The target is a band gap of 4.814 eV for Mg3H4O5 (P-3m1), within 0.010 eV, and the variable to adjust is the strain along [1-100] under uniaxial stress. Each run was a calculation with r2SCAN+D3(BJ) in VASP. For this part of the report, the only settings that could be modelled were -2, -1, 0, +1 and +2 %.

The first run, at 0 %, gives 4.906 eV. The value is above the target, but with only one result the direction is unclear, so I tried −2 % next, which gives 4.925 eV. The change was in the wrong direction, so the next setting was +1 %, on the other side. The result is 4.849 eV. A linear estimate based on the last two runs gives about +2.4 %. The nearest available setting is +2 %, and there the result is 4.789 eV. Although 4.814 eV falls between the results for the adjacent settings +1 % and +2 %, neither result is within the tolerance, so no suitable setting was found. The best available is +2 %, which gives 4.789 eV. A linear estimate between the two places the target at about +1.6 %.